**Solution: choosing the share of Ga replaced by In that gives GaS (single layer) its wanted maximum zone-centre vibration frequency**

Using r2SCAN in the unnamed code, runs at several settings of share of Ga replaced by In are made until the maximum zone-centre vibration frequency of GaS (single layer) lies within 3 cm⁻¹ of 356 cm⁻¹. Only the following settings are available: 0, 25, 50, 75 and 100 %.

At 0 %, the first run gives 373 cm⁻¹. Result of the first run: too high, at an extreme setting. That leaves the settings on one side only. Next: 50 %, which gives 348 cm⁻¹.

From the last two runs, a linear estimate gives about 34 %. Of the settings available, 25 % is nearest: 361 cm⁻¹. As the target of 356 cm⁻¹ sits between the results of the neighbouring settings 25 % and 50 % and neither is within the tolerance, no setting fits. 25 % is the closer of the two, at 361 cm⁻¹. Drawing a straight line between the two results, the target would be met at about 35 %.